## Screening crystals of three elements for a particular maximum zone-centre phonon frequency without LO shift

Here, 13 crystals of three elements are candidates for a maximum zone-centre phonon frequency without LO shift of 590.5 cm⁻¹, with a tolerance of 20.0 cm⁻¹. Their maximum zone-centre phonon frequencies without LO shift are calculated singly with SevenNet-0, run in SevenNet 0.13.0, until one fits.

Previous calculations have established the mean nearest-neighbour distance of all the candidates, which are summarised in the table below.

| candidate | structure | mean nearest-neighbour distance (Å) |
|---|---|---|
| HgPbO3 | Cmcm | 2.236 |
| Ca3PbF8 | Pm-3m | 2.420 |
| GeBi2Te4 | I-4m2 | 3.075 |
| Al8Cu3Ir | C2 | 2.520 |
| BaTiO2 | R3m | 2.084 |
| GaInAs2 | P-4m2 | 2.556 |
| Al8NiCu3 | C2 | 2.491 |
| In3As2P | C222_1 | 2.613 |
| Lu3PbS4 | Pm-3m | 2.782 |
| LiInO | P4/mmm | 2.183 |
| NiSb2O6 | P-31m | 2.035 |
| GaPO4 | I-4 | 1.595 |
| Cd2AsI | P3m1 | 2.715 |

For crystals of three elements, earlier work suggests a general tendency: where the mean nearest-neighbour distance is larger, the maximum zone-centre phonon frequency without LO shift is mostly lower. The search makes use of this. For GeBi2Te4, the first crystal examined, the result is 101.8 cm⁻¹. The result falls short of the target, and the search turns to a smaller mean nearest-neighbour distance. The choice is HgPbO3, at 2.236 Å, which yields 474.6 cm⁻¹. A linear estimate from the last two results gives a mean nearest-neighbour distance of about 1.975 Å. NiSb2O6 is nearest among those left. Its mean nearest-neighbour distance is 2.035 Å, and it gives 617.1 cm⁻¹. Linear estimation gives a mean nearest-neighbour distance of about 2.073 Å for the target. Among the candidates left, BaTiO2 lies nearest at 2.084 Å, and its result is 584.9 cm⁻¹. With this value close to 590.5 cm⁻¹, the search has found its crystal after four runs.